Calculations with PBEsol in GPAW 26.7.0 are used to find the biaxial strain in the (001) plane at which HfSi2GeO8 (I-4m2) has an effective hole mass of 1.686 mₑ, within 0.020 mₑ. Runs are restricted to -3, -2, -1 and 0 %.

The first run, at 0 %, gives 2.066 mₑ. -1 % was chosen next and gave 1.905 mₑ. It was selected because the first run, made at an extreme setting, gave a value that was too high, which leaves only the settings on one side. A straight-line estimate through the last two points gives about -2.4 %. The nearest available setting is -2 %, and it yields 1.778 mₑ. By linear estimate, the target should be reached at about -2.7 %. The next run is therefore made at -3 %, which gives 1.681 mₑ. With this, 1.686 mₑ is reached within the tolerance, and no further setting is tried.